Calculations in VASP 6.6.1 with r2SCAN give the mean nearest-neighbour distance of one candidate at a time. The search covers 10 crystals of space group R3. The target is 2.6836 Å, within 0.0300 Å.

For every candidate, the mean atomic mass is known in advance:

| candidate | mean atomic mass (u) |
|---|---|
| MgHfCdGeO6 | 48.4 |
| ScGa5N6 | 39.8 |
| In6NiCu2Ag3Au3 | 119.3 |
| Ag6SbPSe6 | 91.0 |
| ZrHf3WMoN6 | 82.5 |
| Al7As6P | 47.8 |
| InSnPS6 | 50.8 |
| Mg2CdO3 | 34.8 |
| GaCuSiSnO6 | 37.6 |
| Pt4Bi7Sb | 197.1 |

For crystals of space group R3, earlier results help. When the mean atomic mass is higher, the mean nearest-neighbour distance is mostly larger as well. The choice follows this trend.

We start with Al7As6P. The result is 2.4275 Å.

The value is below the target. Next is Ag6SbPSe6, with a higher mean atomic mass of 91.0 u. It gives 2.5065 Å.

By a straight line through the last two points, the target needs a mean atomic mass near 187.8 u. Pt4Bi7Sb is closest, at 197.1 u, and gives 2.7626 Å.

The value is above the target. Next is In6NiCu2Ag3Au3, with a lower mean atomic mass of 119.3 u. It gives 2.6964 Å.

It meets the tolerance. This crystal is the answer, found after four runs.